Using SIESTA with PBE, we search for the biaxial strain in the (001) plane at which the density of CdF2 (rutile) equals 5.322 g/cm³ to within 0.010 g/cm³. We are restricted here to a fixed set of settings, namely -2.4, -1.2, 0, +1.2 and +2.4 %.

We start with 0 % and obtain 5.194 g/cm³. The result is too low. Physics helps with the next choice here: stretching a crystal usually lowers its density. Following this, we move to -2.4 %, which gives 5.320 g/cm³. This value is close enough to the target, so the search is finished.